At what share of Be replaced by Cd does BeSe (zinc blende) have a mean nearest-neighbour distance of 2.40 Å, within 0.02 Å? This is determined by calculation, using PET-OMat-S+D3(BJ) in UPET 0.3.1. Calculations can only be run at the following settings: 0, 25, 50, 75 and 100 %.

The initial run was made at 25 % and gave 2.30 Å. Too low, and the direction is not yet known, so a second point was taken at 50 %, giving 2.35 Å. The last two runs, joined by a straight line, point to about 75 %. The run at 75 %, the nearest available, gives 2.40 Å. This is within tolerance of the target, so the search ends after three runs.